We want the strain along [100] under uniaxial stress at which the mean nearest-neighbour distance of LaYAl2O6 (Imm2) comes to 1.9806 Å, give or take 0.0003 Å, and we are finding it with PBEsol in VASP. Runs are only possible at -1.6, -0.8, 0, +0.8 and +1.6 %.

At +1.6 %, the starting point, the result is 1.9813 Å. Our current value is too high, and stretching a crystal usually moves its atoms apart. That tells us which side to search, so the next setting was +0.8 %, giving 1.9800 Å. Settings +0.8 % and +1.6 % are neighbours, and the target of 1.9806 Å lies between their results, but neither result is within the tolerance. The closest is +0.8 %, with 1.9800 Å. A straight line between the two results reaches 1.9806 Å at about +1.17 %.